This page records a search for the strain along [100] under uniaxial stress that brings the mean nearest-neighbour distance of AlInSbP (Pmm2) to 2.5616 Å (tolerance 0.0006 Å), using PET-OMat-S as implemented in UPET 0.3.1. The available settings are limited to 0, +0.75, +1.5 and +2.25 %.

The value obtained at 0 %, the starting point, is 2.5493 Å. So far the value is too low. It is known that stretching a crystal usually moves its atoms apart. The search therefore continues with +0.75 %, and the result is 2.5528 Å. From a linear estimate based on the last two runs, about +2.64 % is expected to give the target. The calculation is therefore run at +2.25 % and returns 2.5614 Å. This agrees with the target of 2.5616 Å within the tolerance, and the search ends after three runs.